An effective electron mass of 0.55 mₑ, to within 0.03 mₑ, is sought among 8 crystals that contain carbon. One candidate at a time is calculated with PBE in GPAW with local orbitals. All crystal structures had first been relaxed with PBEsol before the values were calculated. Earlier calculations have given the band gap for every candidate. These values are collected below.

| candidate | structure | band gap (eV) |
|---|---|---|
| Si2CO6 | C222 | 6.120 |
| CaMgC2O6 | R-3 | 5.070 |
| Si4GeC | P-1 | 0.485 |
| SiSnC2 | P3m1 | 1.044 |
| CaCdC2O6 | R-3 | 3.613 |
| SiSn3C4 | P-43m | 1.680 |
| Si3CO8 | Cmmm | 1.981 |
| CaZnC2O6 | R-3 | 4.050 |

In earlier results for crystals that contain carbon, the band gap and the effective electron mass mostly rise together: a larger band gap is accompanied by a larger effective electron mass. The choice of candidates follows this trend.

Starting with Si4GeC, the result is 0.27 mₑ. Since the result is too low, a larger band gap is required. The candidate SiSn3C4 (1.680 eV) gives 0.56 mₑ. The crystal looked for is thus identified, its result matching the target of 0.55 mₑ.